Which of the 12 films that contain titanium reaches a density of states near the Fermi level of 0.42 states/eV per atom, within 0.02 states/eV per atom? To answer this, PBE calculations in VASP are run for one candidate at a time.

From earlier calculations, the mean nearest-neighbour distances of the candidates are as follows.

| candidate | crystal structure | film | mean nearest-neighbour distance (Å) |
|---|---|---|---|
| TiAl(11-20) | WC type | 5.8 Å | 2.71 |
| Ti4Al2CN(10-10) | P-3m1 | 13.1 Å | 2.25 |
| TiN(110) | rock salt | 9.0 Å | 2.05 |
| Ti2NbN3(001) | Immm | 13.7 Å | 2.10 |
| TiCuGe(100) | Cmcm | 7.5 Å | 2.50 |
| HfTiCN(110) | P4/mmm | 6.7 Å | 2.17 |
| TiSi2(001) | Cmcm | 12.5 Å | 2.48 |
| TiNiSi2(100) | Pmn2_1 | 7.6 Å | 2.40 |
| TiW(010) | Cmmm | 9.1 Å | 2.68 |
| TiAu3(100) | I4/mmm | 4.3 Å | 2.74 |
| TiSi(100) | Cmmm | 7.3 Å | 2.63 |
| Ti3Al2Cu(001) | P2/m | 13.6 Å | 2.68 |

In earlier results for films that contain titanium, the density of states near the Fermi level is mostly higher where the mean nearest-neighbour distance is larger. This is used to choose the next candidate.

1. Starting with TiNiSi2(100), the calculation gives 0.47 states/eV per atom.
2. With the result too high, Ti4Al2CN(10-10) is chosen for its smaller mean nearest-neighbour distance of 2.25 Å. It yields 0.66 states/eV per atom.
3. Moving away from the target, the result for Ti4Al2CN(10-10) goes against the rule of thumb, and the mean nearest-neighbour distance is evidently not all that counts. The search goes on. Since the result is above the target, the next candidate has a smaller mean nearest-neighbour distance. The choice is Ti2NbN3(001) (2.10 Å), which gives 0.42 states/eV per atom.

This crystal is the one the search was looking for, found after three runs.